Finding the strain along [1-100] under uniaxial stress at which TiAl4C4 (P-3m1) reaches a set volume per atom

Aim of these runs: find the strain along [1-100] under uniaxial stress at which the volume per atom of TiAl4C4 (P-3m1) comes to 11.43 Å³ within 0.01 Å³. Method: PET-OMat-S, program: UPET. My calculations are restricted to 0, +1, +2 and +3 %, so the answer has to come from those runs.

Starting point: 0 %, giving 11.28 Å³. The value so far is too low. Since stretching a crystal usually gives it more volume, I moved to +2 %, which gives 11.39 Å³. Taking the last two points as a straight line puts the target at roughly +2.7 %, so I go to +3 %, the nearest setting. It gives 11.45 Å³. I end the search without a match. 11.43 Å³ lies between the results for +2 % and +3 %, which are neighbours, yet both miss by more than the tolerance. +3 % comes nearest with 11.45 Å³. Interpolating linearly between them, I would expect 11.43 Å³ at about +2.7 %.